Which of the films that contain gallium has the wanted surface energy

Among 14 films that contain gallium, we looked for one with a surface energy of 0.63 J/m², within 0.06 J/m². The surface energy was calculated with r2SCAN+D3(BJ)-ATM in the unnamed code, candidate by candidate.

Each candidate had a mean nearest-neighbour distance from previous calculations. These values are listed below.

```
candidate	crystal structure	film	mean nearest-neighbour distance (Å)
AlGaInP3(11-20)	P3m1	4.0 Å	2.320
Ga2O3(010)	Pbcn	7.5 Å	1.895
ThGaSi(100)	I-4m2	6.2 Å	2.644
Ga2SbAs(11-20)	P3m1	6.3 Å	2.482
GaCuS2(100)	Pmn2_1	5.7 Å	2.212
Al2GaInN4(100)	I-4	6.8 Å	1.858
GaInF6(11-20)	R-3	7.8 Å	1.874
AlGaIn4As6(010)	Cm	18.9 Å	2.514
Ga2SbP(11-20)	R3m	4.1 Å	2.371
SrAlGaSe4(100)	P4/nbm	15.3 Å	2.514
AlGa2As3(100)	Imm2	4.0 Å	2.384
AlGaCu2O4(11-20)	P-3m1	4.4 Å	1.812
AlGa4InN6(010)	Cm	14.7 Å	1.910
AlGa3As2P2(010)	Cm	3.9 Å	2.316
```

Among films that contain gallium, a larger mean nearest-neighbour distance had mostly gone with a lower surface energy in earlier results. We used this to choose.

The first candidate was AlGa4InN6(010). Its surface energy came out as 2.01 J/m². The result was above the target. We chose Ga2SbAs(11-20), whose mean nearest-neighbour distance was larger at 2.482 Å. It gave 0.63 J/m². This crystal met the target of 0.63 J/m². The search ended.